Finding a crystal with the wanted elastic constant C13 among crystals that contain antimony

We have 11 crystals that contain antimony and want the one whose elastic constant C13 is 30.77 GPa, give or take 2.00 GPa. Using MACE-MPA-0 in MACE 0.3.16, we compute the elastic constant C13 candidate by candidate. For reference, these are the mean nearest-neighbour distances of the candidates from earlier calculations.

| candidate | mean nearest-neighbour distance (Å) |
|---|---|
| SrCu3AuSb2 (R3m) | 2.7582 |
| InB5Sb4P2 (P3m1) | 2.1844 |
| GeBiSbTe4 (R3m) | 3.0071 |
| In5Sb2As3 (I-4m2) | 2.7422 |
| SrTiNi2Sb2 (R3m) | 2.5738 |
| Sb2CS (P6_3/mmc) | 2.6028 |
| Cs2AgSbI6 (P4/mmm) | 3.2333 |
| NiSb (NiAs type) | 2.6109 |
| Cd6Sb3As (R-3m) | 2.8366 |
| Ti2CoCuSb2 (R3m) | 2.5351 |
| Al3SbAsP (P3m1) | 2.4566 |

Among crystals that contain antimony, a larger mean nearest-neighbour distance mostly goes with a lower elastic constant C13, according to earlier results. That helps us pick the next candidate. The first candidate, SrCu3AuSb2, comes out at 45.63 GPa. Above the target, so we choose Cd6Sb3As, whose mean nearest-neighbour distance of 2.8366 Å is larger, and obtain 30.86 GPa. Close enough to 30.77 GPa. This crystal is the one we were after.